Finding the biaxial strain in the (0001) plane at which AlGaSbAs (R3m) has the maximum zone-centre phonon frequency without LO shift we want

Here is the question. At which biaxial strain in the (0001) plane does the maximum zone-centre phonon frequency without LO shift of AlGaSbAs (R3m) reach 333.77 cm⁻¹, within 0.30 cm⁻¹? We answer it with PET-MAD-S 1.6+D3(BJ) calculations in UPET. Nothing between the listed points is computed. The available settings are -2, -1, 0, +1 and +2 %.

The search begins at +2 %, which gives 332.67 cm⁻¹. At the extreme setting used first, the computed value is too low. The remaining settings lie on a single side, and +1 % is taken next. It gives 333.04 cm⁻¹. Use the last two points for a linear estimate. That gives about -1.0 %. The available setting nearest to it is -1 %, with 337.83 cm⁻¹.

The target lies between the results at -1 % and +1 %. So we try 0 %, which is in between. It gives 333.81 cm⁻¹. That is close enough to the target. The search took four runs. Interpolating between the runs, exactly 333.77 cm⁻¹ would come at about +0.05 %.

This table puts every run from the text in one place. It keeps the order in which they ran.

```
strain (%)  max. phonon at Γ, no LO shift (cm⁻¹)
2                                         332.67
1                                         333.04
-1                                        337.83
0                                         333.81
```